**Identification among crystals that contain lithium of a crystal with a given band gap**

Which of 12 crystals that contain lithium has a band gap of 2.651 eV, to within 0.100 eV? Candidates are calculated one after another with PBE in Quantum ESPRESSO. The structural parameters on which these values rest were obtained in an earlier relaxation with PBEsol.

The mean atomic mass of each candidate is already known and is listed below.

```json
[
  {"candidate": "Sr3LiRuO6 (R-3c)", "mean atomic mass (u)": 42.44},
  {"candidate": "LiHf2InO6 (Pmm2)", "mean atomic mass (u)": 57.47},
  {"candidate": "LiCuS (P4_2/mmc)", "mean atomic mass (u)": 34.18},
  {"candidate": "Li2PdO2 (Immm)", "mean atomic mass (u)": 30.46},
  {"candidate": "Na2LiAlH6 (Fm-3m)", "mean atomic mass (u)": 8.60},
  {"candidate": "Li2MnO2 (P-3m1)", "mean atomic mass (u)": 20.16},
  {"candidate": "LiInAgPd (F-43m)", "mean atomic mass (u)": 84.01},
  {"candidate": "Li2NbBiO6 (R-3)", "mean atomic mass (u)": 41.18},
  {"candidate": "Sr3LiIrO6 (R-3c)", "mean atomic mass (u)": 50.73},
  {"candidate": "LiNbO3 (R-3c)", "mean atomic mass (u)": 29.57},
  {"candidate": "Li2CdAg (F-43m)", "mean atomic mass (u)": 58.54},
  {"candidate": "NaLiAsPN4 (I-4)", "mean atomic mass (u)": 23.98}
]
```

Among crystals that contain lithium, earlier results indicate that a higher mean atomic mass mostly goes with a smaller band gap. The choice of candidates follows this trend.

Calculated first, Sr3LiIrO6 gives a band gap of 0.000 eV. Too low. The search turns to Na2LiAlH6, whose mean atomic mass of 8.60 u is lower, and finds 2.666 eV. The deviation from the target is within the tolerance, which identifies this crystal as the one sought.